Finding the share of Nb replaced by V at which YNb6Sn6 (P6/mmm) reaches a wanted density of states near the Fermi level

The task is to find the share of Nb replaced by V that brings the density of states near the Fermi level of YNb6Sn6 (P6/mmm) to 0.419 states/eV per atom within 0.009 states/eV per atom. I use SCAN in GPAW for each run. The structures used here had already been relaxed with r2SCAN. Runs are only possible at 0, 16.7, 66.7, 83.3 and 100 %.

I start at 66.7 %, which gives 0.519 states/eV per atom. Since the result is too high and a single run shows no direction, I add a run at 0 %. It yields 0.373 states/eV per atom.

A linear estimate from the last two runs puts the target at about 21 %. I use the nearest setting, 16.7 %, and obtain 0.413 states/eV per atom. This satisfies the tolerance, so no further run is needed.